Here the search runs over 12 crystals that contain antimony. The aim is a mean nearest-neighbour distance of 1.98 Å, within 0.02 Å, and each candidate is calculated separately with LDA in SIESTA. What we know in advance is the mean atomic mass of each candidate, shown in the table below.

```
candidate     structure  mean atomic mass (u)
Ga2SbAs            P3m1                 84.03
Al2GaBSb2As2         Cm                 65.98
PtSb2             P-3m1                146.20
Sb2S3             P-3m1                 67.94
VSbC2               R3m                 49.18
K5Ba2Sb3         I4/mmm                 83.54
SrAg3AuSb2          R3m                121.67
GaInSbP          Pmc2_1                 84.32
AlIn2SbP2         I-4m2                 73.39
In3SbTe6            R3m                123.18
GaSbTe2Se          C2/m                105.13
AgSbSe2          P4/mmm                 96.89
```

Within crystals that contain antimony, earlier results show a higher mean atomic mass mostly paired with a larger mean nearest-neighbour distance, and this is what guides the choice here.

The search starts with GaInSbP. Its mean nearest-neighbour distance is 2.47 Å. The result lies above the target. We therefore turn to a crystal with a lower mean atomic mass, namely VSbC2 (49.18 u), and obtain 1.99 Å. Since the result is within the tolerance, the search has found its crystal.